Finding the strain along [110] under uniaxial stress that gives Pt2Si (I4/mmm) a desired density of states near the Fermi level

Suppose we need the density of states near the Fermi level of Pt2Si (I4/mmm) to be 0.246 states/eV per atom, within 0.002 states/eV per atom. Calculations with LDA in SIESTA 5.4.2 tell us which strain along [110] under uniaxial stress achieves this. The geometries used here come from an earlier relaxation with r2SCAN. Calculations are available only at the following settings: -2, -1, 0, +1 and +2 %.

A first calculation at 0 % yields 0.251 states/eV per atom. The value is too high, and the direction to move is not yet known, so a second run follows at +2 %. It yields 0.339 states/eV per atom.

The result moved the wrong way, so the next run lies on the other side, at -2 %, and gives 0.238 states/eV per atom. The runs at -2 % and 0 % fall on either side of the target. A run at -1 %, between the two, gives 0.242 states/eV per atom. The two neighbouring settings -1 % and 0 % bracket the target of 0.246 states/eV per atom, and neither comes within the tolerance. The nearer result belongs to -1 % and equals 0.242 states/eV per atom. Drawing a straight line between the two results suggests that the target would be reached at about -0.6 %.